We calculate the defect formation energy of 11 titanium vacancies in crystals that contain tantalum one by one with PET-OMAD-S in UPET 0.3.1 until one lands within 0.2 eV of 2.6 eV. We already know the outward shift of the neighbours of each candidate from earlier calculations, listed here.

<table>
<tr><th>candidate</th><th>crystal structure</th><th>defect</th><th>mean outward shift of neighbours (Å)</th></tr>
<tr><td>TiTaSi4</td><td>Amm2</td><td>Ti vacancy, cell of 29 atoms</td><td>-0.1</td></tr>
<tr><td>TiTa3</td><td>Fm-3m</td><td>Ti vacancy, cell of 31 atoms</td><td>-0.1</td></tr>
<tr><td>TiTaCN</td><td>R3m</td><td>Ti vacancy, cell of 27 atoms</td><td>0.1</td></tr>
<tr><td>TiTaC2</td><td>P4/mmm</td><td>Ti vacancy, cell of 31 atoms</td><td>0.0</td></tr>
<tr><td>TiTaAl6</td><td>Cmmm</td><td>Ti vacancy, cell of 31 atoms</td><td>0.0</td></tr>
<tr><td>Ti2TaNbSi4</td><td>Pmmm</td><td>Ti vacancy (next to 8 Si and 4 Ta), cell of 31 atoms</td><td>-0.1</td></tr>
<tr><td>Ti2TaNbC4</td><td>P2/m</td><td>Ti vacancy (site 2 of 2), cell of 31 atoms</td><td>0.0</td></tr>
<tr><td>Ti2Ta2NbC5</td><td>Cm</td><td>Ti vacancy (site 2 of 2), cell of 29 atoms</td><td>0.0</td></tr>
<tr><td>Ti3TaSi4</td><td>Pmmm</td><td>Ti vacancy (site 1 of 3), cell of 31 atoms</td><td>-0.1</td></tr>
<tr><td>Ba3Ti2TaO9</td><td>Cmmm</td><td>Ti vacancy, cell of 29 atoms</td><td>0.2</td></tr>
<tr><td>TiTaNb2C4</td><td>P4mm</td><td>Ti vacancy, cell of 31 atoms</td><td>0.0</td></tr>
</table>

The choice draws on earlier results for titanium vacancies in crystals that contain tantalum: where the outward shift of the neighbours is larger, the defect formation energy is mostly higher as well. Starting with the Ti vacancy in TiTaC2, we obtain 6.5 eV. Above target. Next comes the Ti vacancy in TiTaSi4, with a smaller outward shift of the neighbours (-0.1 Å), and the result is 2.6 eV. This crystal satisfies the target of 2.6 eV within the tolerance, and the search closes after two runs.